Matching a target ionisation energy among films that contain tin

Here we search 10 films that contain tin for an ionisation energy of 7.47 eV, to within 0.10 eV. Each candidate is calculated in turn with LDA, using VASP. The structures used here had been relaxed beforehand with a different method, PBE.

For every candidate, earlier calculations provide the band gap, listed below.

```
candidate        crystal structure                     film  band gap (eV)
MgSnO3(11-20)                  R-3                   10.7 Å           1.18
SnPb4S5(100)                I4/mmm                    8.5 Å           1.08
CsKSnCl6(110)                F-43m                   14.9 Å           2.47
Ca3Sn2Br10(001)                  –  11 Å, Sn at the surface           2.80
GeSnS2(010)                     Cm                    7.9 Å           0.97
Cs2SnI6(111)                 Fm-3m                   13.9 Å           0.35
Ba2Sn(010)                    Pnma                   11.4 Å           0.18
SiGe2Sn(001)                  C2/m         14.2 Å, H-capped           0.35
SnPbSe2(11-20)                R-3m                    8.7 Å           0.79
GeSnO4(010)                   Cmmm                   10.0 Å           0.79
```

The choice is guided by a trend seen earlier for films that contain tin: those with a larger band gap tend to have a higher ionisation energy.

1. For the first candidate, SnPbSe2(11-20), the calculated ionisation energy is 4.82 eV.
2. The result is below the target. Moving to a larger band gap, we try CsKSnCl6(110) (2.47 eV), which gives 7.40 eV.

This crystal fits the target, and the search ends here.